The task is to find, among 11 crystals that contain indium, a crystal with a maximum zone-centre phonon frequency without LO shift of 375.44 cm⁻¹ within 20.00 cm⁻¹. We calculate one candidate after another with LDA, using CP2K. Earlier calculations supply the mean nearest-neighbour distance for all candidates, and I list them here.

```
candidate	mean nearest-neighbour distance (Å)
InP (rock salt)	2.71
Ga2InSbN4 (P-42m)	2.03
AlIn2Sb2P (I-4m2)	2.60
GaInBiAs (Pmm2)	2.59
ZnInCuSe3 (Cm)	2.41
GaInSeS2 (Cmc2_1)	2.35
InTlSe3 (R3m)	2.73
InAgSe2 (I-42d)	2.58
InS (R3m)	2.50
In4BAsP4 (Imm2)	2.41
AlInCdO4 (R3m)	1.98
```

For crystals that contain indium, earlier results link a larger mean nearest-neighbour distance to a lower maximum zone-centre phonon frequency without LO shift in most cases, and this guides the choice. We start with AlIn2Sb2P, whose maximum zone-centre phonon frequency without LO shift comes out at 333.15 cm⁻¹. Because the result is too low, we move to a smaller mean nearest-neighbour distance and choose InAgSe2 (2.58 Å). Its result is 211.39 cm⁻¹. The result for InAgSe2 moves away from the target, against the rule of thumb, so the mean nearest-neighbour distance is not all that counts. We continue the search. With the result below the target, we turn to a smaller mean nearest-neighbour distance. The candidate GaInSeS2 has a mean nearest-neighbour distance of 2.35 Å and gives 384.38 cm⁻¹. The search stops here, after three runs, because this crystal meets the target closely enough.